# A chosen volume per atom for ThAlRh (P-62m), reached by varying the share of Al replaced by Ga

We look for the share of Al replaced by Ga that brings the volume per atom of ThAlRh (P-62m) to 20.33 Å³ (tolerance 0.01 Å³), calculating with r2SCAN in VASP. Calculations can be done at 0, 33.3, 66.7 and 100 % and at no other setting.

Run one is at 33.3 % and yields 20.45 Å³. That is too high. One run alone does not tell which way to go, so the next is at 0 %. It gives 20.53 Å³. The direction was wrong. A run on the other side, at 66.7 %, gives 20.38 Å³. Going by a straight line through the last two results, the target should be near 89 %. At 100 %, the nearest setting, we get 20.33 Å³. Good enough. The search is finished.